The task is to find a biaxial strain in the (001) plane for Ba2ZrPbO6 (Fm-3m). At that biaxial strain in the (001) plane, the band gap should be 2.33 eV, within 0.02 eV. Calculations with PBE in GPAW 26.7.0 answer this. The settings at which a calculation may be performed are restricted to -3, -2, -1 and 0 %.

The first result is 2.20 eV. It comes from the run at -1 %. This is too low. One run does not show which way to go. So the second run is at 0 %. It gives 2.07 eV. Draw a straight line through the last two results. It meets the target near -2.0 %. The closest setting is -2 %, which gives 2.34 eV. The target is met within the tolerance. That ends the search after three runs.